Finding a chosen mean nearest-neighbour distance among crystals of three elements

Which of 14 crystals of three elements has a mean nearest-neighbour distance of 2.4209 Å, within 0.0300 Å? The mean nearest-neighbour distance is calculated for one candidate at a time. The calculations use PBE in CP2K. The table lists the mean atomic mass of each candidate. These values are already known.

| candidate | structure | mean atomic mass (u) |
|---|---|---|
| In2TeS | Ima2 | 97 |
| TiSiO4 | P2_1 | 23 |
| NaSbN2 | R-3m | 43 |
| AlRuMo2 | Heusler | 80 |
| InBC | P6_3/mmc | 46 |
| Os4GeSn3 | R3 | 149 |
| ScAlO3 | I4/mcm | 24 |
| CoPtGe2 | Pmc2_1 | 100 |
| Zr3Fe4Sb2 | P-62m | 82 |
| Al3In4As7 | C2 | 76 |
| ScNbO4 | Pmn2_1 | 34 |
| TiIrGe2 | Pmn2_1 | 96 |
| CoRu3Si8 | Pm-3m | 49 |
| LaPd2P2 | I4/mmm | 83 |

The choice is guided by earlier results. In crystals of three elements, the mean atomic mass and the mean nearest-neighbour distance mostly rise together. A higher mean atomic mass points to a larger mean nearest-neighbour distance. Start with Os4GeSn3. The calculation gives 2.5842 Å. This lies above the target. A lower mean atomic mass should help. CoPtGe2 is taken next, with a mean atomic mass of 100 u. The result is 2.4104 Å. That is close enough to 2.4209 Å. So this crystal is the answer. It took two runs.